# Searching crystals of space group F-43m that contain oxygen for a chosen effective hole mass

Here the question is which of 8 crystals of space group F-43m that contain oxygen reaches an effective hole mass of 1.35 mₑ, within 0.09 mₑ. The candidates are calculated with PBE in CP2K 2026.2, one at a time.

The table below lists the band gap of each candidate, taken from earlier calculations.

| candidate | band gap (eV) |
|---|---|
| CaLaTiAlO6 | 2.8 |
| ZnCdRh4O8 | 0.7 |
| BaCaYPO6 | 4.3 |
| K2ZrZnO4 | 1.8 |
| CaMgRh4O8 | 1.0 |
| BaCaYAsO6 | 3.4 |
| BaSrHfTiO6 | 2.4 |
| CaZnRh4O8 | 0.8 |

For crystals of space group F-43m that contain oxygen, a larger band gap has mostly gone together with a smaller effective hole mass in earlier results. We use this to decide which candidate to try.

The search starts with ZnCdRh4O8, which gives 2.19 mₑ. This is above the target. A larger band gap should help. K2ZrZnO4 has a band gap of 1.8 eV, and its result is 3.30 mₑ. The result for K2ZrZnO4 moved away from the target, against the rule of thumb. So the band gap is not all that counts. The search continues. Since the result is above the target, I picked BaCaYPO6, with a larger band gap of 4.3 eV. Its result is 1.42 mₑ. This matches the target within the tolerance, so this crystal is the one we were looking for.